### A target formation energy among crystals of space group R-3 that contain gold

Which of 8 crystals of space group R-3 that contain gold has a formation energy of -0.873 eV/atom, within 0.030 eV/atom? Calculations with SevenNet-0 in SevenNet, one candidate at a time, can find out.

Already on hand for all candidates is the mean atomic mass, given below.

| candidate | mean atomic mass (u) |
|---|---|
| Zr3Au4 | 152 |
| Hf3Au4 | 189 |
| CsAuC2N2 | 64 |
| KAuC2N2 | 48 |
| NaAuC2N2 | 45 |
| RbAuC2N2 | 56 |
| La3Au4 | 172 |
| Y3Au4 | 151 |

For crystals of space group R-3 that contain gold, earlier calculations suggest that the formation energy is mostly lower when the mean atomic mass is higher. The choice of candidates follows that trend. To begin, KAuC2N2 is calculated. Its formation energy is -0.176 eV/atom. Too high, then. Next is La3Au4, whose mean atomic mass of 172 u is higher, and it yields -0.870 eV/atom. Finally, La3Au4 hits the mark with -0.870 eV/atom, and no further runs are needed.